We look for the biaxial strain in the (001) plane that gives Cr3Ge (Pm-3n) a volume per atom of 11.288 Å³, within 0.030 Å³, using PET-OMAD-S calculations in UPET. The available runs cover -2, -1, 0, +1 and +2 % and nothing in between.

The first run, at 0 %, gives 11.600 Å³. It is known that stretching a crystal usually gives it more volume. With the current value too high, the search moves to -1 % and obtains 11.435 Å³. The last two results, joined by a straight line, suggest about -1.9 %. At -2 %, the nearest setting on offer, the value is 11.276 Å³. This lies close enough to the target to end the search.